The task is to find, among 13 crystals of three elements, one with a maximum zone-centre phonon frequency without LO shift of 1473.4 cm⁻¹ within 30.0 cm⁻¹. Candidates are calculated one after another using PET-MAD-S 1.6 in UPET.

Each candidate is listed below together with its mean atomic mass, which is known in advance.

```
candidate          mean atomic mass (u)
GaAs3N4 (P3m1)                    43.81
GaIn3S4 (Cmmm)                    67.80
Ga3InSb4 (Pm)                    101.38
IrWO5 (Amm2)                      65.15
NaAgAs (P6_3/mmc)                 68.59
SrLaBi (I4/mmm)                  145.17
Hf3Si3P8 (Imm2)                   61.97
ScNbH2 (Pmmm)                     34.97
Ga3SbN2 (Cmc2_1)                  59.82
Zr3TiN4 (P4/mmm)                  47.20
In3BN4 (Cm)                       51.41
ZnCdTe2 (P3m1)                   108.25
CdCuSi (P6_3/mmc)                 68.01
```

For crystals of three elements, previous calculations suggest that as the mean atomic mass rises, the maximum zone-centre phonon frequency without LO shift tends to fall. We choose the next candidate on that basis.

First, Ga3SbN2 is calculated, giving a maximum zone-centre phonon frequency without LO shift of 583.9 cm⁻¹.

To bring the value up, we pick a crystal with a lower mean atomic mass: ScNbH2, at 34.97 u. This gives 1485.0 cm⁻¹.

This crystal meets the requirement, so no further candidates need to be checked.